### Search for a target formation energy among crystals of space group Cm

To identify which of 10 crystals of space group Cm has a formation energy of -0.97 eV/atom within 0.08 eV/atom, we compute the formation energy of individual candidates sequentially with PBE in the unnamed plane-wave code. The mean nearest-neighbour distance of each candidate, known from earlier calculations, is listed below.

```
candidate	mean nearest-neighbour distance (Å)
MnSnBi2O6	2.0672
Mg7HgSe2S6	2.4876
In4Br3Cl	2.9990
TaV2MoO8	1.8970
GaInB2Sb4	2.4320
ZrWSb2O2	2.2394
WMoN2	2.1753
ZnCd4Hg3Se8	2.6252
Al3InO6	1.8333
AlIn3Sb2P2	2.5649
```

Among crystals of space group Cm, previous calculations indicate that a larger mean nearest-neighbour distance generally accompanies a higher formation energy, and the selection is made accordingly.

The search starts with AlIn3Sb2P2, which gives -0.19 eV/atom.

This result is too high, so a crystal with a smaller mean nearest-neighbour distance is chosen next: ZrWSb2O2, with a mean nearest-neighbour distance of 2.2394 Å. It gives -1.00 eV/atom.

This identifies the crystal sought, and no further candidates need to be examined.